At which pressure does the lattice parameter c of Ba2SrO3 (Cmcm) reach 6.5644 Å, within 0.0060 Å? Calculations with rigid-ion Morse in LAMMPS should answer this. Only a fixed set of settings can be run here: 0, 1.5, 3, 4.5 and 6 GPa.

At 0 GPa, the result is 6.6292 Å. We are too high at the moment. Since pressure usually shortens the lattice parameters, 3 GPa is the sensible next step. It comes out at 6.5617 Å. This meets the target, and we stop.